The question is which biaxial strain in the (001) plane brings the minimum direct gap of SiGe2SnO8 (P-1) to 2.089 eV, within 0.010 eV. Calculations with MS2 in GPAW answer it. The available settings are -0.5, 0, +0.5 and +1 %. No others can be run.

The first run, at −0.5 %, gives 2.290 eV. The first setting lay at the edge of the range. The resulting value was too high. The search could only continue in one direction. It continued with 0 %. The value there is 2.222 eV.

A straight line through the last two runs reaches the target near +0.98 %. The nearest available setting is +1 %. It gives 2.092 eV. This matches the target within the tolerance. The search ends here.